We look for the pressure that gives Sr2HfRuO6 (P4/mmm) a density of 7.018 g/cm³, within 0.020 g/cm³, using PBE calculations in VASP. For this exercise, the available settings are limited to 0, 2.5, 5 and 10 GPa.

Starting at 0 GPa, the result is 6.883 g/cm³. So far the result is too low, and it is known that pressure raises the density. The search therefore continues with 5 GPa and obtains 7.080 g/cm³.

A straight line through the last two runs reaches the target at about 3.4 GPa. The nearest available setting is 2.5 GPa, which gives 6.984 g/cm³. No setting meets the tolerance. The target of 7.018 g/cm³ lies between the results for 2.5 GPa and 5 GPa, two neighbouring settings, but neither is close enough. The closer one is 2.5 GPa, with 6.984 g/cm³. A straight line between the two results reaches 7.018 g/cm³ at about 3.4 GPa.